# Screening single layers by ionisation energy

We calculate the ionisation energy of 9 single layers one by one with HSE06 in VASP until one reaches 5.9 eV within 0.1 eV. A relaxation with r2SCAN+rVV10 provides the crystal structures used here. Previous calculations already determine the band gap for every candidate, which the table summarises.

```
candidate   band gap (eV)
PbSb2Te4             1.13
SnO                  3.39
CrSBr                1.92
PbBi2Te4             1.44
CrCl3                4.04
NiH2O2               2.98
Bi4Sb2Te8S           1.14
PbIF                 3.21
WTe2                 1.46
```

The choice follows a trend from earlier results for single layers: where the band gap is larger, the ionisation energy is mostly higher as well. For the first candidate, WTe2, the calculation yields 5.0 eV. The result is too low. A larger band gap points to NiH2O2, with 2.98 eV, and the calculation gives 4.2 eV. With NiH2O2, the search moves away from the target instead of toward it, so the band gap is not the only factor. To bring the result up, we take a crystal with a larger band gap, namely CrCl3 at 4.04 eV. Its result is 8.5 eV. A straight line through the last two results crosses the target at a band gap near 3.40 eV. We therefore calculate SnO, whose band gap of 3.39 eV is closest, and get 5.9 eV. This crystal meets the target of 5.9 eV, and the search stops.